### Entropy at 298 K as a selection criterion for crystals of space group I4/mcm

Among 11 crystals of space group I4/mcm we look for a crystal whose entropy at 298 K is 36.6 J/(K·mol of atoms) to within 0.6 J/(K·mol of atoms). Each candidate is calculated separately with PBEsol, using VASP 6.6.1. The following table gives the known mean atomic mass of every candidate.

```json
[
  {"candidate": "BaZrO3", "mean atomic mass (u)": 55},
  {"candidate": "Hf2Ge", "mean atomic mass (u)": 143},
  {"candidate": "Ta2Co", "mean atomic mass (u)": 140},
  {"candidate": "AlPt3", "mean atomic mass (u)": 153},
  {"candidate": "KHF2", "mean atomic mass (u)": 20},
  {"candidate": "Ta2Si", "mean atomic mass (u)": 130},
  {"candidate": "Zr2Fe", "mean atomic mass (u)": 79},
  {"candidate": "Mn2B", "mean atomic mass (u)": 40},
  {"candidate": "GaPt3", "mean atomic mass (u)": 164},
  {"candidate": "Ni2B", "mean atomic mass (u)": 43},
  {"candidate": "Ti2Fe", "mean atomic mass (u)": 51}
]
```

The choice is guided by a trend seen in earlier results for crystals of space group I4/mcm: where the mean atomic mass is higher, the entropy at 298 K is mostly higher.

The search begins with Ni2B, and the result is 20.8 J/(K·mol of atoms).

The value is too low. Moving to a higher mean atomic mass, we calculate GaPt3, whose mean atomic mass is 164 u, and obtain 40.0 J/(K·mol of atoms).

Linear estimate from the last two results: the target should lie at a mean atomic mass near 143 u. The closest remaining candidate is Hf2Ge, with 143 u. Its result is 35.7 J/(K·mol of atoms).

Joining the last two results by a straight line gives a mean atomic mass of about 147 u for the target. Among those left, AlPt3 is closest, at 153 u, and it gives 36.3 J/(K·mol of atoms).

The search ends here after four runs: this crystal meets the target.